# A target effective hole mass among crystals of two elements

Using ABINIT 10.8.3 and PBE, the effective hole mass of 10 crystals of two elements is calculated one candidate at a time until a value of 0.43 mₑ within 0.07 mₑ is found.

For each candidate, the band gap has been obtained in earlier calculations. The values are as follows.

```
candidate          band gap (eV)
NaCl (rock salt)            4.96
Cs3Sb (Fm-3m)               0.63
CaSe (rock salt)            2.07
AlP (zinc blende)           1.63
SiC (zinc blende)           1.38
TlCl (rock salt)            2.56
Y2O3 (P-3m1)                4.17
Li3P (P6_3/mmc)             0.71
CaF2 (fluorite)             7.19
CaCl2 (Pnnm)                5.40
```

For crystals of two elements, earlier results indicate that the effective hole mass is mostly larger where the band gap is larger. Candidates are chosen accordingly.

For Y2O3, the first candidate, an effective hole mass of 0.91 mₑ is obtained. With the result too high, TlCl is calculated next, as its band gap of 2.56 eV is smaller. The value obtained is 0.52 mₑ. A straight line through the last two results puts the target at a band gap of about 2.19 eV. Of the remaining candidates, CaSe comes nearest (2.07 eV) and gives 0.40 mₑ. For CaSe, the 0.40 mₑ obtained lies within the tolerance, so CaSe is taken as the answer.